**Adjusting the share of S replaced by Se to reach a target mean nearest-neighbour distance in SnS2 (single layer)**

The question was at which share of S replaced by Se the mean nearest-neighbour distance of SnS2 (single layer) comes to 2.614 Å, within 0.003 Å. I answered it by calculations with PET-OMAD-S in UPET 0.3.1. Runs are possible only at the following settings: 0, 37.5, 50, 75 and 100 %.

I began at 75 %, which gave 2.656 Å. This value is too high. As one run does not show which way to go, I tried 37.5 % next, which gave 2.606 Å. The target therefore lies between the results at 37.5 % and 75 %, so the next run was at 50 %, between the two. It gave 2.620 Å. The search ends without a suitable setting. Between the neighbouring settings 37.5 % and 50 %, the results enclose 2.614 Å, yet both fall outside the tolerance. The nearest is 50 %, at 2.620 Å, and linear interpolation places the target at roughly 45 %.

For completeness, the table below gives every run, in the order in which it was carried out.

```
share replaced (%)	mean nearest-neighbour distance (Å)
75	2.656
37.5	2.606
50	2.620
```